## Screening chlorine-doped crystals for a chosen change in volume per atom

This part of the report searches 10 chlorine-doped crystals for one with a change in volume per atom of 1.58 %, within 0.20 %, and the change in volume per atom of each candidate is calculated in turn with PBEsol in GPAW. For each of the candidates, the distance to the site's neighbours had already been calculated previously, and the values are listed below.

| candidate | crystal structure | defect | mean distance to neighbours (Å) |
|---|---|---|---|
| MgZn5O6 | P3m1 | Cl-doped, cell of 36 atoms | 2.42 |
| CdPbTe2 | R-3m | Cl-doped, cell of 28 atoms | 3.19 |
| SiGeS4 | I-4 | Cl-doped, cell of 30 atoms | 2.47 |
| Ge2N2O | Cmc2_1 | Cl-doped, cell of 30 atoms | 2.35 |
| Zr2Sn2Se3S5 | Cm | Cl-doped, cell of 24 atoms | 2.76 |
| Y4ZnP4O | P-43m | Cl-doped, cell of 40 atoms | 2.50 |
| SiC | wurtzite | Cl-doped, cell of 36 atoms | 2.40 |
| CsRbIBr | P4/mmm | Cl-doped, cell of 32 atoms | 3.57 |
| Mn2SeS | R-3m | Cl-doped, cell of 28 atoms | 2.80 |
| W2C | P-31m | Cl-doped, cell of 27 atoms | 2.32 |

Since earlier results for chlorine-doped crystals show that a larger distance to the site's neighbours generally comes with a smaller change in volume per atom, this was used as a guide in the search. The search begins with Cl-doped Ge2N2O, for which the calculation gives 4.90 %. The result is too high, which points to a larger distance to the site's neighbours. The next candidate is therefore Cl-doped Mn2SeS, with a distance to the site's neighbours of 2.80 Å, and it gives -0.84 %. A straight line through the last two results puts the target at a distance to the site's neighbours of about 2.61 Å. Of the remaining candidates, Cl-doped Y4ZnP4O comes closest with 2.50 Å, and it gives 2.05 %. As this is too high, a crystal with a larger distance to the site's neighbours was needed, so Cl-doped Zr2Sn2Se3S5 (distance to the site's neighbours of 2.76 Å) came next and gave 1.57 %. This value is sufficiently close to the target, so this crystal is the one the search was aiming for.